Which biaxial strain in the (001) plane gives ZnHgPb6Se8 (P2/m) a minimum direct gap of 0.95 eV, to within 0.02 eV? Calculations with PBE in VASP 6.6.1 are used to find out. Consider only -2.4, -1.2, 0, +1.2 and +2.4 %, since runs at any other setting are not possible here.

The first run, at 0 %, gives 0.77 eV.
The first value lies below the target. A second run at +2.4 % is needed to find the direction, and it yields 0.94 eV.
Since this agrees with the target 0.95 eV within the tolerance, the search stops here.